Which of 8 crystals of space group I-4m2 that contain carbon has an elastic constant C13 of 128.8 GPa, within 3.0 GPa? We calculate the elastic constant C13 for one candidate at a time with PBE in the unnamed code.

From earlier calculations, the mean nearest-neighbour distance of every candidate is already known:

```
candidate  mean nearest-neighbour distance (Å)
GeSn3C2                                   2.32
GePb3C2                                   2.43
WMoC                                      2.08
ZrZnAgC2                                  2.13
Si9C                                      2.26
TiSi2C3                                   1.93
Si4SnC5                                   1.93
Ti2Mo2CN                                  2.03
```

The choice follows a trend in earlier results for crystals of space group I-4m2 that contain carbon: where the mean nearest-neighbour distance is larger, the elastic constant C13 is mostly lower.

A calculation on Ti2Mo2CN opens the search and returns 121.7 GPa. To bring the result up toward the target, we choose a smaller mean nearest-neighbour distance: TiSi2C3 with 1.93 Å, giving 129.4 GPa. The search therefore ends with this crystal as the one sought.